Finding the right share of Pb replaced by Bi for a chosen density in LaPb3 (Cu3Au type)

Calculations with PBEsol, run in VASP, are used here to find the share of Pb replaced by Bi that brings the density of LaPb3 (Cu3Au type) to 10.72 g/cm³ within 0.01 g/cm³. Runs are possible at 0, 33.3, 66.7 and 100 %, and at no other settings.

To begin with, a calculation at 100 % yields 10.57 g/cm³. With the first run at a limit of the range and its value too low, the remaining candidates all lie on one side. Trying 33.3 % next gives 10.72 g/cm³. With that, the target of 10.72 g/cm³ is met within the tolerance after two runs.